I ran PBE in Quantum ESPRESSO 7.5 to find the pressure at which Ta (bcc) reaches a mean nearest-neighbour distance of 2.788 Å. The tolerance was 0.004 Å. I can only run it at 0, 5, 10 and 20 GPa.

Starting at 0 GPa, I got 2.871 Å. Right now the value is too high. Since pressure usually brings the atoms closer together, I moved to 5 GPa. The value there is 2.848 Å. A straight line through the last two runs reaches the target at about 18.0 GPa. The nearest available setting is 20 GPa, which gives 2.790 Å. This is close enough to 2.788 Å. The search ends after three runs.